# Dependence of the Fermi velocity of FeNiPd2 (P2/m) on pressure

This section finds, by revTPSS calculations in VASP, the pressure at which the Fermi velocity of FeNiPd2 (P2/m) comes within 0.004 ×10⁵ m/s of 3.261 ×10⁵ m/s. Structures: relaxed with PBEsol prior to the calculations reported here. Calculations are available only at 0, 4, 8 and 12 GPa.

The search begins at 0 GPa with a result of 3.204 ×10⁵ m/s. The value from the first run, taken at the outermost setting, was too low. This left one side of the range open, and 8 GPa was tried next, with the result 3.260 ×10⁵ m/s. This meets the target within the tolerance. No further runs were made.